**Selecting a crystal by ionisation energy among films that contain arsenic**

Of 11 films that contain arsenic, one with an ionisation energy of 4.7 eV, within 0.1 eV, is sought. Each candidate is calculated in turn with PBE in CP2K 2026.2. Structures: relaxed with LDA before these calculations. Values of band gap from earlier calculations are as follows.

```
candidate,crystal structure,film,band gap (eV)
PdAs2(001),Pa-3,6.0 Å,0.155
Ga2In2As3P(11-20),R3m,10.2 Å,0.806
Al2AsP(11-20),P3m1,9.8 Å,1.693
InAgAsI(11-20),R3m,4.3 Å,1.861
Ga5AsP2N2(11-20),R3m,5.4 Å,0.747
In2SbAs(110),–,"9 Å, As at the surface",0.706
Hg2AsI(11-20),R3m,6.7 Å,1.633
Ga3AsP2(11-20),P3m1,5.8 Å,0.264
GaInSbAs(11-20),R3m,4.3 Å,1.387
Al5SbAs3P(11-20),R3m,8.1 Å,0.924
Ga3SbAsP(11-20),P3m1,4.0 Å,1.530
```

The choice is guided by earlier results for films that contain arsenic, in which those with a larger band gap mostly also have a higher ionisation energy.

1. Run 1, Hg2AsI(11-20): 5.4 eV.
2. Too high, so a crystal with a smaller band gap is next: PdAs2(001), with band gap 0.155 eV. It gives 4.7 eV.

The result matches the target 4.7 eV, so this is the crystal looked for. The search stops after two runs.